Adjusting the strain along [110] under uniaxial stress to reach a set volume per atom in SiC (zinc blende)

To establish the strain along [110] under uniaxial stress that gives SiC (zinc blende) a volume per atom of 10.395 Å³ (tolerance 0.009 Å³), a series of rSCAN calculations was performed with VASP. Runs are available at 0, +0.8, +1.6 and +2.4 % and at no other settings.

We began at +0.8 %, which yielded 10.340 Å³. It is known that stretching a crystal usually gives it more volume. With the current value too low, the search moved to +2.4 %, where the result was 10.456 Å³. A linear estimate based on the last two runs places the target near +1.56 %. We therefore calculated at +1.6 %, the closest available setting, and obtained 10.398 Å³. With this value inside the tolerance, the search was concluded.